The pressure is sought at which the volume per atom of PbTiO3 (cubic perovskite) comes to 11.96 Å³, to within 0.05 Å³. Runs use PBE with VASP. The entries for this crystal cover 0, 4, 8 and 16 GPa and no other settings.

A first calculation at 0 GPa yields 12.50 Å³. So far the value is too high. It is known that pressure lowers the volume per atom. Accordingly 4 GPa is tried next and yields 12.23 Å³. Drawing a straight line through the last two runs puts the target near 8.0 GPa. The closest available setting is 8 GPa, which gives 11.98 Å³. The result meets the target of 11.96 Å³ within the tolerance. The search is complete.